Aim: a crystal among 15 crystals that contain copper with a density of 14.9 g/cm³, within 0.4 g/cm³. Method: PBEsol in GPAW 26.7.0, one candidate at a time. For every candidate I already have the mean atomic mass:

```
candidate	structure	mean atomic mass (u)
CuPt	Amm2	129.3
Cu3Ge	P-6m2	65.8
V3InCu3Pd	P4mm	70.6
Cu3Te2Se	P-6m2	87.5
NiCuAu2Sn2	Immm	125.6
Cu5AuI6	P3m1	106.3
Zn3CuSn2	Pmm2	82.9
Ga2Cu2SeS3	I4/mmm	55.2
VCu3O4	I-42m	38.2
CoCuRu2	Pmm2	81.2
CuSbS2	P3m1	62.4
Al6Ni2CuPt3	Cmmm	77.3
TiCu2W	P4mm	89.7
CuIr	P4/mmm	127.9
TiNbCu2	P2/m	67.0
```

In earlier results for crystals that contain copper, the ones with a higher mean atomic mass have mostly shown a higher density. This guides which candidate I try next. My first calculation is for Cu3Ge. It gives 8.5 g/cm³. Since the result falls short of the target, I choose NiCuAu2Sn2, with a higher mean atomic mass of 125.6 u. It yields 12.0 g/cm³. The value is below the target. I move to CuPt, whose mean atomic mass is higher (129.3 u), and obtain 15.1 g/cm³. The result is close enough to 14.9 g/cm³, so this crystal is my answer.